**Finding the wanted mean nearest-neighbour distance among crystals that contain antimony**

We search 14 crystals that contain antimony for a mean nearest-neighbour distance of 2.8855 Å, with a tolerance of 0.0400 Å. Candidates are calculated one by one using PET-OMat-S in UPET.

The mean atomic mass of every candidate is already known and is listed below.

```
candidate,mean atomic mass (u)
InCoAgSb (Pmn2_1),100.8
Ga5In3Sb8 (I-4m2),104.2
SbTe4 (P4/mcc),126.4
Al4SbAs3 (P-43m),56.8
Ca3AgAu2Sb2P (Pm),99.6
GaB3Sb4 (Amm2),73.6
V3Sb2Se3 (P-62m),79.2
Ge2BiSbS5 (Cm),70.7
TaSbO5 (Cmcm),54.7
GaInSbAs (C2/m),95.3
LiPd2Sb (Heusler),85.4
InB3Sb2P2 (R3m),56.6
VPb2SbO6 (Amm2),68.3
ErSbO4 (I-4m2),58.8
```

Within crystals that contain antimony, earlier results show that the mean nearest-neighbour distance is mostly larger when the mean atomic mass is higher. Candidates are chosen with this in mind.

The search begins with InB3Sb2P2, which gives 2.1310 Å.

We need a higher value and therefore a higher mean atomic mass. The next candidate, Ga5In3Sb8 (104.2 u), yields 2.7353 Å.

The value is too low. SbTe4, with a higher mean atomic mass of 126.4 u, comes next and gives 2.9138 Å.

This is the crystal the search was looking for.